Our task is to find, among 9 crystals of space group P-4m2, a crystal whose minimum direct gap equals 0.987 eV within 0.060 eV. Calculations with LDA in GPAW are carried out for one candidate at a time. The structures on which these results rest had been relaxed with PBE beforehand. We have at our disposal the mean atomic mass of each candidate, listed in the table below.

| candidate | mean atomic mass (u) |
|---|---|
| B4Sb3As | 60.43 |
| LaNbO4 | 49.30 |
| ScNbO4 | 33.64 |
| ZrTiO4 | 33.85 |
| Al2SbAs | 62.66 |
| HfTiO4 | 48.39 |
| NbBiO4 | 60.98 |
| YNbO4 | 40.97 |
| HfSiO4 | 45.10 |

The choice is guided by a tendency seen in earlier results for crystals of space group P-4m2: a higher mean atomic mass mostly goes with a smaller minimum direct gap.

We begin with HfSiO4, for which the calculation gives 2.301 eV. The value lies above the target, which points to a crystal with a higher mean atomic mass. For Al2SbAs, with 62.66 u, the result is 0.968 eV. The value is within the tolerance of the target, and this crystal is the one sought.